Finding the biaxial strain in the (001) plane at which Ti2N (rutile) reaches the wanted mean nearest-neighbour distance

At what biaxial strain in the (001) plane does Ti2N (rutile) reach a mean nearest-neighbour distance of 2.0792 Å, to within 0.0004 Å? I run MACE-MPA-0 calculations in MACE 0.3.16 to answer that. Keep in mind that the setup allows 0, +1.2, +2.4 and +3.6 % and nothing else.

At 0 %, the first run comes out at 2.0717 Å.
The value so far is too low. Since stretching a crystal usually moves its atoms apart, I move to +1.2 %, which gives 2.0777 Å.
The last step goes the right way but not far enough, so I move on to +2.4 %. It gives 2.0791 Å.
This lies within the tolerance, so I stop the search.